Here the thickness of a film with (010) faces is varied until the mean nearest-neighbour distance of ZrTiPb2O6 (Amm2) comes to 2.0414 Å, allowing 0.0002 Å either way. Each run is a MACE-MPA-0 calculation in MACE. Runs can be set up at 4, 8, 12 and 16.1 Å, but not at any setting other than these.

Starting at 12 Å, the calculation gives 2.0420 Å. This is too high. One run does not show which direction to move in, so the second run is at 4 Å, giving 2.0128 Å.

The results at 4 Å and 12 Å bracket the target. A run at 8 Å, in between, gives 2.0415 Å. That counts as a match for the target, and the search is finished after three runs.